Target: a volume per atom of 18.822 Å³, within 0.600 Å³. The candidates are 13 crystals of space group Pmn2_1. We run PBEsol calculations in VASP 6.6.1, one crystal after another. Each candidate comes with a known mean atomic mass, shown here.

```
candidate,mean atomic mass (u)
InBAsP,57.9
CoRuSiGe,65.2
Ca3MgOF6,25.0
InAlN2,42.5
Li2MnAlO4,20.0
Ge7Sn,78.4
Co6NiPd,64.8
Cu2HgSiS4,60.5
CdCu2SiSe4,72.9
ZrPdSi2,63.5
Ba2CdHgTe4,137.3
NbTeO,78.8
NbWTe4,131.2
```

In earlier results for crystals of space group Pmn2_1, candidates whose mean atomic mass is higher mostly have a volume per atom that is larger. We rely on this when choosing. We start with Li2MnAlO4. The result is 10.214 Å³. Since the value is too low, we look for a higher mean atomic mass. Cu2HgSiS4 has 60.5 u. It gives 18.817 Å³. This crystal matches the target within the tolerance. The search is done.